Using r2SCAN+rVV10 in VASP, we look for the pressure at which KNbO3 (R3m) reaches a band gap of 2.528 eV, allowing 0.010 eV either way. Only a fixed set of settings is available for runs, namely 0, 2, 4 and 6 GPa.

Our first run is at 0 GPa, with a result of 2.608 eV. With the first run at one end of the range and its value too high, the remaining choices all lie on one side. Running 4 GPa gives 2.461 eV.

A linear estimate from the last two runs gives about 2.2 GPa. The nearest setting we can use is 2 GPa, and it gives 2.528 eV. With that, the result is inside the tolerance and no further runs are needed.

For reference, this is the full list of runs, oldest first:

```
pressure (GPa)  band gap (eV)
0                       2.608
4                       2.461
2                       2.528
```